## Finding the pressure that gives ZrHf (WC type) a chosen maximum zone-centre phonon frequency without LO shift

The task here is to find the pressure that brings the maximum zone-centre phonon frequency without LO shift of ZrHf (WC type) to 142.64 cm⁻¹, with a tolerance of 0.90 cm⁻¹. The answer comes from calculations with PBE using SIESTA 5.4.2. Calculations are available only at the following settings: 0, 1.5, 3 and 4.5 GPa.

A first run at 0 GPa yields 128.93 cm⁻¹. Since the first run already sat at one end of the range of settings and its value was too low, the remaining candidates all lie on one side of it. Of these, 3 GPa comes next, and it gives 142.27 cm⁻¹. This is within the tolerance of the target, so the search ends here.